Here the target is a refractive index at 589 nm of 4.5, within 0.1. There are 9 crystals of three elements to choose from. We work through them one at a time with SCAN in VASP. The table shows the band gap for every candidate, taken from earlier calculations.

```
candidate,band gap (eV)
LiNbO3 (P4mm),2.2
AgGaS2 (I-42d),1.4
FeRuSi4 (P4/mmm),0.0
LaAlO3 (R-3c),4.5
Mg7CdSi4 (P-43m),0.0
FeRuSi4 (Pmma),0.0
ZrVN2 (P4/mmm),0.0
Ba3SnO4 (Amm2),2.0
CdSiAs2 (I-42d),1.0
```

We use a rule from earlier results for crystals of three elements. A larger band gap usually comes with a lower refractive index at 589 nm. This guides the choice.

First up is AgGaS2, with a result of 2.8. That is too low. So we pick a crystal with a smaller band gap: Mg7CdSi4, whose band gap is 0.0 eV. It gives 5.3. The result is above the target. We move to CdSiAs2, with a larger band gap of 1.0 eV. Its result is 4.5. This crystal meets the target of 4.5. The search is complete.